## On the biaxial strain in the (110) plane required for a given Fermi velocity in Ta (bcc)

At which biaxial strain in the (110) plane does the Fermi velocity of Ta (bcc) reach 5.72 ×10⁵ m/s, within 0.02 ×10⁵ m/s? This was determined by PBEsol+SOC calculations in FLEUR MaX-R8.1. The crystal structures used here had previously been relaxed with r2SCAN. The available settings are limited to 0, +1.5, +3 and +4.5 %.

A first calculation at +4.5 % gives a value of 5.25 ×10⁵ m/s. The value from the first run, taken at an end of the range, was too low. Since the search cannot go further in that direction, it proceeds to +3 %, where the value is 5.33 ×10⁵ m/s. The last step went in the right direction but not far enough, so the next run is at 0 %, which gives 5.71 ×10⁵ m/s. This value meets the target within the tolerance, and the search is therefore complete.

The following table gives all runs described above, in the order in which they were made.

```
strain (%)  mean Fermi velocity (×10⁵ m/s)
4.5                                   5.25
3                                     5.33
0                                     5.71
```